Calculations with rev-vdW-DF2 in VASP are used to find the thickness of a film with (0001) faces at which the electron affinity of In2O3 (R-3c) equals 5.351 eV within 0.001 eV. The structures used here had earlier been relaxed with PBE. The choice is limited to 4.9, 7.4, 9.8 and 12.3 Å, since calculations are possible at these settings and at no others.

The first run, at 4.9 Å, gives 4.777 eV. The search began at the limit of the available settings, and the result there was too low. With only one direction left open, the next run took 9.8 Å and returned 5.351 eV. That result is within the tolerance, and the search stops after two runs.